Among 10 point defects in crystals that contain nitrogen, which has a change in volume per atom of 1.81 %, within 0.10 %? To find out, we calculated the change in volume per atom of one candidate at a time with PET-OMAD-S in UPET. The following table lists the distance to the site's neighbours of each candidate, taken from earlier calculations.

| candidate | crystal structure | defect | mean distance to neighbours (Å) |
|---|---|---|---|
| Ga6P5N | Cm | Zn-doped, cell of 36 atoms | 2.10 |
| Zr2CN | Pm | 12.5% Cl | 2.48 |
| Hf2Ti3CN4 | R3m | 16.7% Zr | 2.24 |
| B3AsN2 | P3m1 | S-doped, cell of 24 atoms | 1.90 |
| AlGa3In2N6 | Cm | Ge-doped, cell of 36 atoms | 1.90 |
| Al2GaN3 | P3m1 | 8.33% Sc | 2.06 |
| NbN | WC type | 12.5% Sn, +0.75% biaxial strain in the (0001) plane | 2.36 |
| Ti2GaN | P6_3/mmc | Sn-doped, cell of 32 atoms | 2.90 |
| HfTa2NbN4 | P-6m2 | Ti-doped, cell of 32 atoms | 2.20 |
| In6AsN5 | R3 | 8.33% Ti | 1.97 |

For point defects in crystals that contain nitrogen, earlier results indicate that the change in volume per atom is mostly larger where the distance to the site's neighbours is larger. The choice of candidates follows this trend.

1. For the first candidate, Ge-doped AlGa3In2N6, the calculation yields a change in volume per atom of -1.88 %.
2. Too low a value calls for a larger distance to the site's neighbours. The next candidate is NbN with 12.5% Sn, at 2.36 Å, and it gives 1.83 %.

This crystal therefore meets the requirement, and no further candidates need to be calculated.